This search looked for a density of 12.415 g/cm³, within 0.300 g/cm³, among 10 crystals that contain molybdenum. The density was computed candidate by candidate with LAK in VASP.

The mean atomic mass of each candidate was already known and is listed below.

| candidate | mean atomic mass (u) |
|---|---|
| TiNbMo2 (F-43m) | 83.2 |
| Ni2WMo (Pmm2) | 99.3 |
| Ba2CoMoO6 (Fm-3m) | 52.6 |
| W3Mo (Fm-3m) | 161.9 |
| HfW2MoSi5 (Cm) | 86.9 |
| NbAl2Ni4Mo (P4/mmm) | 59.7 |
| Li5MoAs2N (P4/mmm) | 32.7 |
| Ti3MoN4 (P-6m2) | 36.9 |
| PtMo3 (Pm-3n) | 120.7 |
| NbMo2N3 (P-6) | 54.5 |

Earlier results for crystals that contain molybdenum showed that those with a higher mean atomic mass mostly had a higher density. This trend guided the choice of candidates. The first candidate was NbAl2Ni4Mo, with a calculated density of 7.405 g/cm³. Too low. A higher mean atomic mass was sought, and PtMo3, at 120.7 u, gave 12.468 g/cm³. The match was found here, after two runs.